# Finding a crystal with a chosen shear modulus among crystals that contain gallium

Among 10 crystals that contain gallium, we seek one whose shear modulus equals 24.61 GPa within 2.00 GPa, evaluating the candidates one after another with MACE-MPA-0 in MACE 0.3.16.

The table below gives the formation energy of each candidate, taken from earlier calculations.

| candidate | structure | formation energy (eV/atom) |
|---|---|---|
| GaTlAsP | Ima2 | -0.084 |
| GaAlSb2 | F-43m | -0.168 |
| Ga3As2P | Imm2 | -0.384 |
| Nb2AlGa5 | Cmmm | -0.333 |
| Al5Ga3Au4 | P-43m | -0.351 |
| Ti2AlGa | P4/mmm | -0.452 |
| AlGa | R-3m | 0.020 |
| Ga2In2Sb3N | R3m | 0.053 |
| AlGa5SbAs5 | P3m1 | -0.325 |
| BaSrAlGa7 | Cm | -0.427 |

Previous results for crystals that contain gallium suggest that their shear modulus mostly falls as the formation energy rises, being lower where the formation energy is higher. This relation guided which candidates were tried.

The search starts with AlGa5SbAs5, for which the shear modulus is 29.76 GPa. The value exceeds the target, so the next candidate has a higher formation energy. This is GaTlAsP, with -0.084 eV/atom, and it gives 20.21 GPa. Following a linear estimate of about -0.195 eV/atom for the formation energy, we choose GaAlSb2, the closest remaining candidate at -0.168 eV/atom, and obtain 25.71 GPa. The search thus ends with this crystal as the one that was sought.